**Searching for a wanted mean nearest-neighbour distance across crystals of space group P-3m1**

Among 9 crystals of space group P-3m1, we look for one whose mean nearest-neighbour distance comes to 2.738 Å, allowing 0.030 Å either way. We calculate the mean nearest-neighbour distance with PBEsol in VASP 6.6.1, one crystal at a time. To guide the search, we can use the mean atomic mass, which is known for all candidates. Here it is:

| candidate | mean atomic mass (u) |
|---|---|
| Mg2NbO3 | 32 |
| LiMg2Ag3 | 63 |
| Fe5CuSe6 | 68 |
| NbMo2 | 95 |
| TiV2Fe3 | 53 |
| Ag2Au3Pt4Sn3 | 162 |
| NbCrRu4N6 | 53 |
| MgZn2O3 | 34 |
| Cu2Pt3 | 142 |

Let us use what is already known about crystals of space group P-3m1. For these crystals, earlier results show that a higher mean atomic mass mostly comes with a larger mean nearest-neighbour distance, and this helps us decide which candidate to try.

We start with Fe5CuSe6, whose mean nearest-neighbour distance comes out as 2.425 Å.

Since the value is too low, a crystal with a higher mean atomic mass is chosen next. This is Cu2Pt3, with 142 u, and it gives 2.481 Å.

Too low. So the next pick has a higher mean atomic mass. Ag2Au3Pt4Sn3, with 162 u, gives 2.753 Å.

This matches the target of 2.738 Å, so this crystal is the one we were looking for. The search took three runs.